### Finding the biaxial strain in the (0001) plane at which ZrSi (NiAs type) reaches the wanted mean nearest-neighbour distance

Goal: the biaxial strain in the (0001) plane at which the mean nearest-neighbour distance of ZrSi (NiAs type) reaches 2.722 Å, within 0.001 Å. Calculations with PBEsol in VASP 6.6.1 answer this. Runs are possible only at -1.6, -0.8, 0, +0.8 and +1.6 %.

We start at 0 % and obtain 2.728 Å. It is known that stretching a crystal usually moves its atoms apart. With the value too high, the next setting is -0.8 %, and it gives 2.722 Å. This is within tolerance of the target, so the search ends.